At which biaxial strain in the (0001) plane does the strain normal to the plane of GaN (wurtzite) come to -0.88 %, within 0.10 %? I used r2SCAN calculations in the unnamed code to find out. Only the settings -2, -1, +1 and +2 % are open to calculation here.

At -2 %, the first run gives 0.96 %. The current value is too high. From physics, a crystal that is stretched in a plane usually gets thinner across it. The next setting is therefore -1 %, and there the value is 0.47 %. Drawing a straight line through the last two points puts the target at about +1.8 %. At +2 %, the closest available setting, the result is -0.94 %. That result lies close enough to the target of -0.88 %, and the search stops after three runs.

The table below records every run, in the order in which I performed them.

```
strain (%)  normal strain (%)
-2                       0.96
-1                       0.47
2                       -0.94
```